Using Stillinger-Weber in LAMMPS, the volume per atom of 13 crystals that contain sulfur is calculated one candidate at a time until one lies within 0.3 Å³ of 25.9 Å³.

The following table lists the mean atomic mass of each candidate, which is already available.

| candidate | structure | mean atomic mass (u) |
|---|---|---|
| Cd5HgSe4S2 | P3m1 | 95 |
| Zn7SeS6 | Imm2 | 52 |
| Zn2CdHgS4 | Pm | 72 |
| Zn6TeS5 | P3m1 | 57 |
| Zn4HgTe2SeS2 | R3m | 86 |
| Zn5Cd2HgS8 | Pm | 63 |
| Zn7Hg2Te6S3 | Cm | 96 |
| ZnCd4TeS4 | I-4m2 | 77 |
| Zn3CdTe2SeS | Amm2 | 84 |
| ZnHg3Te3S | Pmm2 | 135 |
| Hg2TeS | P3m1 | 140 |
| ZnCd4Se3S2 | Imm2 | 82 |
| Cd3Hg3Se2S4 | Cm | 102 |

The choice is guided by earlier results for crystals that contain sulfur, in which a higher mean atomic mass mostly coincides with a larger volume per atom.

The first candidate is Zn6TeS5, with a volume per atom of 21.5 Å³. Being below the target, this calls for a higher mean atomic mass. Zn7Hg2Te6S3, at 96 u, gives 26.5 Å³. A straight line through the last two results puts the target at a mean atomic mass of about 91 u. Of the remaining candidates, Cd5HgSe4S2 comes nearest (95 u) and gives 26.8 Å³. Contrary to the rule of thumb, Cd5HgSe4S2 lies further from the target. The mean atomic mass alone does not decide the result, and the search goes on. Being above the target, this calls for a lower mean atomic mass. Zn3CdTe2SeS, at 84 u, gives 26.1 Å³. This crystal meets the target of 25.9 Å³ within the tolerance, and the search stops.